It was to be found at which pressure the volume per atom of YB6 (Pm-3m) comes to 9.51 Å³, within 0.03 Å³. For this, calculations were run with PET-OMAD-S in UPET. Only 0, 2.5, 5, 7.5 and 10 GPa are available as settings for these runs.

The search was started at 0 GPa, where 9.67 Å³ was obtained.

It is known that pressure lowers the volume per atom. With the current value too high, the search was therefore moved to 2.5 GPa, where 9.52 Å³ was found.

The tolerance is met by this value, so the search was concluded.